# Target lattice parameter a in crystals with the half-Heusler structure that contain cobalt

The target is a lattice parameter a of 5.60 Å, within 0.02 Å. The candidates are 13 crystals with the half-Heusler structure that contain cobalt. They are calculated one after the other with PBEsol in VASP 6.6.1.

Already known for all candidates is the mean atomic mass, listed here:

```
candidate  mean atomic mass (u)
AlCoRu                    62.33
AlCoNi                    48.20
VCoSn                     76.19
CoRuSi                    62.70
TiCoP                     45.92
CoNiSi                    48.57
MnCoSe                    64.28
CoCuPt                   105.85
ZrCoAs                    75.03
ZrCoBi                   119.71
CoWSi                     90.29
AlCoAg                    64.59
ZrCoP                     60.38
```

We rely on a trend seen in crystals with the half-Heusler structure that contain cobalt. There, the lattice parameter a is mostly larger when the mean atomic mass is higher. The trend applies only to crystals with the half-Heusler structure that contain cobalt. For the first candidate, AlCoRu, the lattice parameter a is 5.65 Å. Too high. Next comes ZrCoP, whose mean atomic mass is lower at 60.38 u. Its result is 5.64 Å. Since the result is too high, the next choice is CoNiSi, with a lower mean atomic mass of 48.57 u. The calculation gives 5.29 Å. The range from 48.57 u to 60.38 u is where the wanted mean atomic mass should lie. That range follows from the results so far and the rule that guided the search. It contains no untried candidate. The closest result was 5.64 Å, for ZrCoP. The search ends here without a match.